Pressure needed for a chosen volume per atom in SiO2 (rutile)

Question: at which pressure does the volume per atom of SiO2 (rutile) come to 7.66 Å³, within 0.01 Å³? I answer it with PBEsol calculations in Quantum ESPRESSO. The available settings are 0, 2, 4 and 8 GPa, and nothing in between.

Starting point 0 GPa. Result: 7.86 Å³. The value so far is too high. Since pressure lowers the volume per atom, I moved to 2 GPa, which gave 7.81 Å³. The last two points, joined by a straight line, put the target near 8.0 GPa. Closest available: 8 GPa. It gives 7.66 Å³. This result is within the tolerance, so no further runs are needed.

The table lists every run so far, in the order of execution.

| pressure (GPa) | volume per atom (Å³) |
|---|---|
| 0 | 7.86 |
| 2 | 7.81 |
| 8 | 7.66 |